Tuning of the mean nearest-neighbour distance of Ba2Sb2O5 (P2_1/c) by biaxial strain in the (001) plane

At which biaxial strain in the (001) plane does the mean nearest-neighbour distance of Ba2Sb2O5 (P2_1/c) come to 2.136 Å, within 0.002 Å? This is answered by PBE calculations carried out in VASP 6.6.1. Only -1, 0, +1 and +2 % are supported as settings for new runs.

The calculation at 0 % yields 2.147 Å. It is known that stretching a crystal usually moves its atoms apart. With the current value too high, -1 % was therefore chosen next, and 2.136 Å was obtained. This is within the tolerance, and the search ends.